What biaxial strain in the (100) plane gives W5Mo (C2/m) a mean nearest-neighbour distance of 2.774 Å, within 0.003 Å? EAM calculations in LAMMPS provide the answer. Calculations are available only at 0, +1.2, +2.4 and +3.6 %.

A first run at 0 % yields 2.739 Å. So far the result is too low, and stretching a crystal usually moves its atoms apart. The search therefore continues with +2.4 %, giving 2.768 Å. The step was in the right direction but too short. Going on to +3.6 % gives 2.783 Å. The neighbouring settings +2.4 % and +3.6 % bracket the target of 2.774 Å, but neither result lies within the tolerance. The closest is +2.4 %, with 2.768 Å. A straight line between the two results reaches the target at about +2.9 %.

The complete set of runs, in chronological order, is given in the table.

| strain (%) | mean nearest-neighbour distance (Å) |
|---|---|
| 0 | 2.739 |
| 2.4 | 2.768 |
| 3.6 | 2.783 |